Which pressure gives K2TeBrF6 (Fm-3m) a density of 2.979 g/cm³, within 0.020 g/cm³? Runs with r2SCAN in VASP 6.6.1 are used to find it. Runs are available only at 0, 1, 2, 3 and 4 GPa.

Starting at 3 GPa, the calculation gives 3.191 g/cm³.

The last result was too high. The next setting was chosen on the side indicated by a known effect. That effect is that pressure raises the density. With 1 GPa, the value is 2.968 g/cm³. This meets the target. At 1 GPa, the value is 2.968 g/cm³.